# Search over biaxial strain in the (001) plane for a chosen volume per atom of Bi2Sb2Te3Se3 (Cm)

This search sought the biaxial strain in the (001) plane giving Bi2Sb2Te3Se3 (Cm) a volume per atom of 31.335 Å³, within 0.090 Å³. All runs used PET-MAD-S 1.6+D3(BJ) with UPET. Runs were possible only at -3, -1.5, 0, +1.5 and +3 %.

The first run, at 0 %, gave 30.918 Å³. The value so far was too low. Since stretching a crystal usually gives it more volume, the next run used +1.5 %, which gave 31.392 Å³. The tolerance was met at this point, and the search for 31.335 Å³ was complete.